Our aim was to locate the strain along [110] under uniaxial stress at which GaInN2 (P-4m2) has a band gap of 0.26 eV, allowing a deviation of 0.01 eV, and we did this through a series of PBEsol calculations in VASP 6.6.1. Only the settings 0, +1, +2 and +3 % were available for runs, and no values between them have been computed.

We began at 0 % and obtained 0.29 eV. After the first run, made at an extreme of the range, came out too high, the direction of the search was fixed, and the following run at +2 % produced 0.23 eV. Drawing a straight line through the two most recent results puts the target near +1.0 %. We therefore chose +1 %, which is as close as the settings allow, and found 0.26 eV. This lies within the tolerance, so the search ended here after three runs.